The target is a density of 4.179 g/cm³, within 0.200 g/cm³, and the candidates are 9 crystals of three elements. Calculations with PBE in VASP are run for one of them at a time.

Each candidate's mean atomic mass is known in advance. Here they are.

| candidate | structure | mean atomic mass (u) |
|---|---|---|
| Si7Sn2C3 | Cm | 39.2 |
| ZnHgSb | P4/nmm | 129.2 |
| Cd2HgSe3 | Imm2 | 110.4 |
| Ga3AlN4 | C2/m | 36.5 |
| Pt8SiGe3 | P-6m2 | 150.6 |
| Ga7As3N4 | R3m | 54.9 |
| Ni6Si5Ge | Pmm2 | 47.1 |
| TaAuO4 | P2/c | 73.7 |
| Al2SiO5 | Pnnm | 20.3 |

Earlier results for crystals of three elements show that those with a higher mean atomic mass mostly have a higher density, and this guides the choice.

The first candidate is Ga7As3N4, and its density comes out as 5.529 g/cm³. That is too high, so we turn to a crystal with a lower mean atomic mass: Si7Sn2C3, whose mean atomic mass is 39.2 u. It gives 4.067 g/cm³. So this is the crystal in question, and no further candidates need to be checked.